**Which of the crystals of space group I4/mmm meets a volume per atom target**

The search covers 13 crystals of space group I4/mmm. Sought: a volume per atom of 19.1 Å³ within 0.6 Å³, calculated with LDA in VASP, one candidate per run. Listed below, the mean atomic mass of every candidate, known beforehand.

| candidate | mean atomic mass (u) |
|---|---|
| SrZn2Ag2 | 86.82 |
| Bi2TeO2 | 115.51 |
| Ba3Fe2O6 | 56.33 |
| Cu3Pd | 74.26 |
| Al | 26.98 |
| TaSi2 | 79.04 |
| Ge2SnTeSe2 | 91.59 |
| Ti2Ag | 67.87 |
| Ti2Ta2P3N | 70.57 |
| Ti2NbN3 | 38.44 |
| Sc2GaN3 | 33.61 |
| In4Pd3 | 111.22 |
| Sn5Te2S3 | 94.49 |

Earlier results for crystals of space group I4/mmm show that a higher mean atomic mass mostly goes with a larger volume per atom. This guides the choice of the next candidate. First candidate: In4Pd3, with a volume per atom of 17.7 Å³. A higher mean atomic mass should raise the result. Candidate Bi2TeO2 (115.51 u) gives 19.4 Å³. The target was 19.1 Å³, and this crystal meets it. Search stopped after two runs.